# Finding the thickness of a film with (10-10) faces that gives TiSiC2 (P6_3mc) a target mean nearest-neighbour distance

We look for the thickness of a film with (10-10) faces that brings the mean nearest-neighbour distance of TiSiC2 (P6_3mc) to 1.900 Å, with a tolerance of 0.001 Å. Each run uses PBEsol in VASP. Only the settings 5.6, 8.4, 11.2 and 14 Å are available for runs.

Run one uses 8.4 Å and returns 1.896 Å. Too low, and with only one point you cannot tell the direction. The next run, at 11.2 Å, gives 1.898 Å. That step helps but falls short, so you go on to 14 Å, which yields 1.900 Å. With this result the search is complete.